We want the pressure at which the minimum direct gap of BaTiO3 (R3m) comes to 2.617 eV, give or take 0.050 eV, and we are finding it with PBEsol in FLEUR. All geometries come from an earlier relaxation with PBE. Only 0, 5, 10 and 15 GPa are open to us as settings for the runs.

Starting from 0 GPa, we get 3.021 eV. A value that is too high from the very end of the range narrows things down to one side. Our next run therefore used 5 GPa, and it returned 2.629 eV. This is close enough to the target of 2.617 eV, and we stop after two runs.